### Which biaxial strain in the (001) plane brings Ta3NbO10 (Cm) to the target mean nearest-neighbour distance?

Here we search for the biaxial strain in the (001) plane at which the mean nearest-neighbour distance of Ta3NbO10 (Cm) equals 1.9197 Å to within 0.0020 Å, using r2SCAN in VASP. We can only run the calculation at -1.6, -0.8, 0, +0.8 and +1.6 %.

The starting point is 0 %, with a result of 1.9316 Å. So far the result is too high. We know that stretching a crystal usually moves its atoms apart, and that points the search toward -0.8 %. The run with -0.8 % gave 1.9187 Å. This meets the target of 1.9197 Å within the tolerance, so no further runs are needed.